Using the unnamed code at the PBEsol level, we search for the strain along [010] under uniaxial stress at which the volume per atom of Si4GeSn (P-1) equals 22.309 Å³ within 0.009 Å³. The available runs are restricted to settings of -1.5, -1, -0.5 and 0 %.

The search starts at -0.5 % and returns 22.432 Å³. The current value is too high. As stretching a crystal usually gives it more volume, the appropriate next setting is -1.5 %, for which the calculation returned 22.309 Å³. The result agrees with the target of 22.309 Å³ within the tolerance, which concludes the search.